Which of 9 films that contain aluminium has an electron affinity of 3.87 eV, within 0.07 eV? The electron affinity is calculated with HSE03 in VASP, one candidate at a time. These values rest on structures relaxed earlier with PBEsol. Here are the band gaps of all candidates, taken from earlier calculations.

| candidate | crystal structure | film | band gap (eV) |
|---|---|---|---|
| AlH3(010) | Pnnm | 11.0 Å | 3.72 |
| AlBN2(11-20) | – | 7 Å, Al at the surface | 3.03 |
| AlGaCu2O4(10-10) | P-3m1 | 12.6 Å | 2.10 |
| AlGaInBiSb4(100) | I-4 | 12.8 Å | 0.86 |
| Al3B5Sb2N10(11-20) | – | 7 Å, Sb at the surface | 2.98 |
| Al4Sb3As(010) | Cm | 4.3 Å | 1.94 |
| AlGaInAs3(10-10) | – | 7 Å, As at the surface | 1.44 |
| Al2AsP(11-20) | R3m | 5.9 Å | 0.75 |
| ScAlGaN3(110) | I4mm | 8.6 Å | 2.47 |

In previous results for films that contain aluminium, the electron affinity is mostly smaller when the band gap is larger. That trend guides which candidate to try.

1. The search begins with Al4Sb3As(010), whose electron affinity is 3.63 eV.
2. The result is too low. We move to a crystal with a smaller band gap, AlGaInAs3(10-10) (1.44 eV), which gives 3.74 eV.
3. A linear estimate through the last two points gives a band gap of about 0.85 eV. The remaining crystal closest to that is AlGaInBiSb4(100), at 0.86 eV. It comes out at 4.32 eV.

Summary after three runs: the wanted crystal should have a band gap somewhere between 0.86 eV and 1.44 eV, going by the results and the rule behind the search. The untried candidates all lie outside this range, so the search ends here. The closest value obtained was 3.74 eV, for AlGaInAs3(10-10).